Screening of crystals of three elements for a target electronic permittivity

Calculations with LDA in Quantum ESPRESSO are made, candidate by candidate, to find which of 15 crystals of three elements reaches an electronic permittivity of 4.25 within 0.10. The geometries used here were obtained from an earlier relaxation with r2SCAN. Earlier calculations give the minimum direct gap of every candidate, as listed in the following table.

| candidate | structure | minimum direct gap (eV) |
|---|---|---|
| SnPbO3 | R3m | 2.10 |
| PbTiO3 | P4mm | 2.74 |
| KNbO3 | R3m | 3.19 |
| Li2HfF6 | P-31m | 7.66 |
| AlPO4 | I-4 | 5.68 |
| ZrHfO4 | P-4m2 | 4.32 |
| HfPbO3 | R3m | 3.00 |
| KNbO3 | P4mm | 2.42 |
| BaZrO3 | cubic perovskite | 3.32 |
| KTaO3 | cubic perovskite | 2.70 |
| KTaO3 | R-3 | 4.66 |
| AlCuO2 | P6_3/mmc | 2.49 |
| Ba2SrO3 | Cmcm | 2.59 |
| Sr2TiO4 | I4/mmm | 2.11 |
| BaTiO3 | P4mm | 2.25 |

For crystals of three elements, earlier results indicate that the electronic permittivity is mostly lower where the minimum direct gap is larger. Candidates are chosen accordingly.

Calculation of the first candidate, AlPO4, yields 2.17.

A smaller minimum direct gap is sought because the last value is too low. The candidate KNbO3 (R3m) (3.19 eV) is taken and gives 5.33.

A straight-line estimate through the last two results gives a minimum direct gap of about 4.04 eV. The nearest remaining candidate, ZrHfO4 at 4.32 eV, yields 5.28.

A larger minimum direct gap is sought because the last value is too high. The candidate KTaO3 (R-3) (4.66 eV) is taken and gives 3.57.

From the results so far and the rule guiding the search, a minimum direct gap between 4.32 eV and 4.66 eV is indicated for the wanted crystal. No untried candidate falls in this range, and the search is ended after four runs. The closest result was obtained for KTaO3 (R-3), with 3.57.